Which of the crystals that contain gallium has the wanted density

Which of 10 crystals that contain gallium has a density of 3.754 g/cm³, to within 0.060 g/cm³? The density is calculated with PBE+D3(BJ) in CP2K, one candidate at a time.

The table lists the mean atomic mass of each candidate, which is already known.

| candidate | structure | mean atomic mass (u) |
|---|---|---|
| Ga2InSb3 | P6_3mc | 103.3 |
| Al3GaB4As4N4 | P-6m2 | 34.4 |
| GaIn2Sb2As | Imm2 | 103.0 |
| Ga2InB2As5 | I-4m2 | 65.0 |
| Ga5SbAs3P | Cm | 72.6 |
| Al2GaAs3 | I-4m2 | 58.1 |
| Ga2InAs3 | I-4m2 | 79.8 |
| GaBSbN | P-6m2 | 54.1 |
| AlGa2P2N | P3m1 | 40.4 |
| Ga4AsP3 | P-43m | 55.8 |

For crystals that contain gallium, earlier results link a higher mean atomic mass with a higher density in most cases. That trend steers the choice of candidate. The first candidate is Ga5SbAs3P, with a density of 5.100 g/cm³. That is too high, so next comes a crystal with a lower mean atomic mass: Al3GaB4As4N4, at 34.4 u. It gives 3.771 g/cm³. This crystal is the one sought. The search is complete after two runs.